Finding the biaxial strain in the (10-10) plane at which CdGeN2 (P3m1) reaches a target density

This section determines which biaxial strain in the (10-10) plane brings the density of CdGeN2 (P3m1) to 6.612 g/cm³ within 0.010 g/cm³, using LDA in SIESTA. Calculations are available only at 0, +1, +2 and +3 %.

At 0 %, the starting point, the value is 6.674 g/cm³. So far the value is too high. It is known that stretching a crystal usually lowers its density. The next run accordingly used +1 % and obtained 6.609 g/cm³. This satisfies the tolerance around the target 6.612 g/cm³, and the search concludes after two runs.